The question was which pressure brings the static permittivity of ScAl3N4 (Pm-3m) to 31.25, give or take 0.30. I answered it with r2SCAN runs in the unnamed code. The calculations can only be done at 0, 4, 8 and 12 GPa, so those are the values to pick from.

The starting point was 0 GPa, which gave 34.33. The first run used a setting at one end of the range, and its value was too high. So only settings on one side are left. Next I tried 4 GPa. It gives 31.43. This lies within the tolerance of the target. The search took two runs.